Find the pressure for which the minimum direct gap of GePb3S4 (P4/mmm) is 0.38 eV, to within 0.01 eV. The minimum direct gap comes from r2SCAN calculations in VASP 6.6.1. The available settings are 0, 1, 2 and 3 GPa. There are no runs at any other setting.

The first calculation, at 1 GPa, yields 0.36 eV. 0 GPa next, since the result is too low and a single run shows no direction. It gives 0.42 eV. The search ends without a match. The target of 0.38 eV falls between the results for 0 GPa and 1 GPa, which are neighbours, but both miss the tolerance. 1 GPa comes closest with 0.36 eV. Interpolating linearly gives about 0.7 GPa for the target.